# Tuning the band gap of HfSeS (single layer) by biaxial strain in its plane

This section reports on a search for the biaxial strain in its plane at which HfSeS (single layer) attains a band gap of 0.54 eV, with a tolerance of 0.01 eV. All runs use PBEsol in VASP 6.6.1. Runs are possible at -1, -0.5, 0, +0.5 and +1 % and at no other settings.

The initial run was made at 0 % and produced 0.64 eV.

The value exceeds the target, but from one run it cannot be told which way to go. A second calculation at +0.5 % was carried out for this reason and yielded 0.71 eV.

On a straight-line estimate through the last two results, the target lies at about -0.71 %. The next run was therefore made at -0.5 %, the nearest possible setting, and gave 0.57 eV.

As the last step did not go far enough, though in the right direction, the next setting was -1 %. It produced 0.50 eV.

The available settings do not permit a result within the tolerance. The results for -1 % and -0.5 %, which are adjacent, bracket the target of 0.54 eV without either falling inside the tolerance. The setting -0.5 % comes nearest, with 0.57 eV, and linear interpolation gives an estimate of about -0.71 % for the target.

The table below gives the complete record of runs, arranged in the order in which they were made.

| strain (%) | band gap (eV) |
|---|---|
| 0 | 0.64 |
| 0.5 | 0.71 |
| -0.5 | 0.57 |
| -1 | 0.50 |